Which of 8 films that contain indium has an electron affinity of 3.619 eV, within 0.040 eV? I calculate the electron affinity with RPBE in SIESTA, one candidate at a time. All structures come from an earlier relaxation with PBE. I start from the band gap of each candidate, known from earlier calculations:

```
candidate         crystal structure   film  band gap (eV)
In2SbAs(11-20)                  R3m  4.5 Å           1.43
Ga2InAs3(100)                 I-4m2  8.3 Å           1.10
GaInN2(110)                   I-42d  6.8 Å           0.91
In5As2P2N(11-20)                R3m  6.2 Å           0.65
In5AsP4(100)                   Imm2  4.2 Å           1.93
AlIn4As5(11-20)                 R3m  4.3 Å           1.80
InN(10-10)                 wurtzite  9.3 Å           0.49
Ga2In3As2P3(100)               Imm2  4.1 Å           1.38
```

Among films that contain indium, a larger band gap mostly goes with a smaller electron affinity, as earlier results show. This tells me which candidate to try. My first calculation is for GaInN2(110), and it gives 4.190 eV. That is too high, so I turn to a crystal with a larger band gap: In2SbAs(11-20), whose band gap is 1.43 eV. It gives 3.359 eV. A straight line through the last two results puts the target at a band gap of about 1.27 eV. Of the crystals left, Ga2In3As2P3(100) comes nearest, with 1.38 eV, and it gives 3.610 eV. So this is the crystal the search was after, and I stop here.